At which pressure does the band gap of LiTaO3 (R-3c) come to 3.33 eV, within 0.01 eV? I tried to answer this with PBE calculations in the unnamed plane-wave code. Only the following settings could be computed: 0, 4, 8, 12 and 16 GPa.

The first calculation, at 0 GPa, comes out at 3.26 eV. Because I had started at an extreme setting and fallen short, there was only one direction left to go. I moved to 4 GPa and obtained 3.33 eV. This is within the tolerance, so the search is over.